Task: find the biaxial strain in the (001) plane at which the in-plane stress of Sr2HfTiO6 (Pmm2) reaches -3.8 GPa, within 0.8 GPa. Calculations with PBEsol in VASP answer this. The available settings are limited to -2.4, -1.2, +1.2 and +2.4 %. No other values can be run.

A first calculation at -2.4 % yields -7.6 GPa. More stretching needs more tensile stress. As the value is too low, +1.2 % is the next setting to try. It gives 4.2 GPa. The last two runs, joined by a straight line, meet the target at roughly -1.2 %. The next run is at -1.2 %: -4.1 GPa. The result lies within the tolerance, and no further runs are needed.